## Adjusting the biaxial strain in the (0001) plane to obtain the required volume per atom in SiC (P3m1)

Using the chgnet package with CHGNet 0.3.0+D3(BJ), a series of runs is made to locate the biaxial strain in the (0001) plane at which the volume per atom of SiC (P3m1) matches 9.959 Å³ to within 0.030 Å³. Calculations can be run only at the following settings: -2.4, -1.2, 0, +1.2 and +2.4 %.

A first calculation at +1.2 % returns 10.389 Å³. It is known that stretching a crystal usually gives it more volume. With the present value too high, the search therefore moves to 0 %, which returns 10.260 Å³. Fitting a straight line to the last two results puts the target at roughly -2.8 %. The closest setting that can be used is -2.4 %, and it gives 9.963 Å³. That lies within tolerance of the target of 9.959 Å³, and the search stops after three runs.

The runs described above are listed in the table below in the order in which they were carried out.

\begin{tabular}{lr}
\hline
strain (\%) & volume per atom (Å³) \\
\hline
1.2 & 10.389 \\
0 & 10.260 \\
-2.4 & 9.963 \\
\hline
\end{tabular}